The task is to find, among 12 crystals with the bcc structure, a crystal whose elastic constant C11 is 163.1 GPa to within 10.0 GPa. Each candidate is calculated in turn with MACE-MPA-0, using MACE.

Before starting, we gather the volume per atom of each candidate from earlier calculations in the following table.

| candidate | volume per atom (Å³) |
|---|---|
| Na | 36.617 |
| Mn | 10.990 |
| Mg | 22.665 |
| Sr | 54.139 |
| Sc | 24.550 |
| Fe | 11.902 |
| Cu | 12.113 |
| Ru | 14.458 |
| Nb | 18.248 |
| Ta | 18.274 |
| Mo | 15.646 |
| Au | 18.209 |

For crystals with the bcc structure, earlier results suggest that a larger volume per atom mostly goes with a lower elastic constant C11. This trend helps us decide which candidate to try next. The calculation for Ru, our first candidate, yields 16.4 GPa. Since we are below the target, the next candidate should have a smaller volume per atom. We choose Mn, whose volume per atom is 10.990 Å³, and get 161.3 GPa. That makes this crystal the one sought, and no further candidates need to be checked.